Search among crystals that contain potassium for a target electronic permittivity

The question is which of 9 crystals that contain potassium has an electronic permittivity of 2.101, within 0.060. The electronic permittivity is calculated for one candidate at a time with PBEsol in Quantum ESPRESSO. The crystal structures had been relaxed with PBE before these calculations.

The band gap of each candidate, known from earlier calculations, is listed in the table below.

```
candidate         band gap (eV)
KNaTiF6 (F-43m)            4.79
KBrO3 (R3m)                3.84
KAgSnF6 (F-43m)            1.63
KTlCl2 (P4/mmm)            2.75
KNbO3 (R3m)                2.42
RbKHgO2 (I4mm)             2.02
KIO3 (R3m)                 2.51
KAgSiF6 (F-43m)            3.23
K2CO3 (P6_3/mmc)           3.24
```

Among crystals that contain potassium, a larger band gap has mostly been found together with a lower electronic permittivity in earlier results. The choice of the next candidate was guided by this.

1. A first calculation for KBrO3 yields 2.755.
2. The value lies above the target, and a candidate with a larger band gap is taken: KNaTiF6 (4.79 eV), which gives 2.070.

Since the result lies within the tolerance of the target, the search among the crystals is ended here, after two runs.